### Finding the biaxial strain in the (110) plane that gives ZrHfNbN3 (I4mm) the wanted volume per atom

I want to find the biaxial strain in the (110) plane at which ZrHfNbN3 (I4mm) has a volume per atom of 11.31 Å³, to within 0.04 Å³. The runs use r2SCAN in VASP. Runs are possible only at the following settings: -2, -1, 0, +1 and +2 %.

First run: at 0 %, the value is 11.48 Å³. The value so far is too high. Since stretching a crystal usually gives it more volume, the next run moves to −2 %, which gives 11.12 Å³. A straight line through the last two runs reaches the target at about −0.9 %. The nearest available setting is −1 %, which gives 11.30 Å³. That is close enough to the target of 11.31 Å³, and the search stops after three runs.